Matching a wanted volume per atom across crystals of space group R-3

The search covers 13 crystals of space group R-3 and looks for a volume per atom of 14.18 Å³, allowing 0.50 Å³. Candidates are calculated singly with PBEsol, using VASP.

The mean atomic mass of every candidate is already known and is listed in the table below.

```
candidate    mean atomic mass (u)
AlGaO3                       28.9
AlInS3                       47.6
La2CrFeO6                    48.2
TiZnI6                      109.3
AlInSe3                      75.7
NaBiF6                       43.2
La4ZrSi2O12                  47.1
La2AlRuO6                    50.2
TaHO3                        46.0
InAg6AuS4                    90.6
AlInO3                       38.0
La2TiFeO6                    47.8
NdMo6Te8                    116.0
```

Since, among crystals of space group R-3, the volume per atom has mostly been larger where the mean atomic mass is higher, the workflow takes this into account when choosing the next candidate.

Starting the search, AlInS3 is calculated first and gives 19.41 Å³.

This is too high, so the next candidate should have a lower mean atomic mass. The choice is AlGaO3, whose mean atomic mass is 28.9 u, and it gives 9.14 Å³.

Drawing a straight line through the two most recent results places the target near a mean atomic mass of 38.1 u. The nearest remaining crystal is AlInO3, at 38.0 u, which yields 10.56 Å³.

The result falls short of the target, so the search moves to TaHO3, whose mean atomic mass of 46.0 u is higher. It gives 11.29 Å³.

This is too low, so the next candidate should have a higher mean atomic mass. The choice is La4ZrSi2O12, whose mean atomic mass is 47.1 u, and it gives 11.65 Å³.

After five runs, the workflow stops without a crystal that meets the target of 14.18 Å³. The results and the search rule both point to a mean atomic mass between 47.1 u and 47.6 u, but no candidate left untried lies there. Of the crystals computed, La4ZrSi2O12 came nearest, with 11.65 Å³.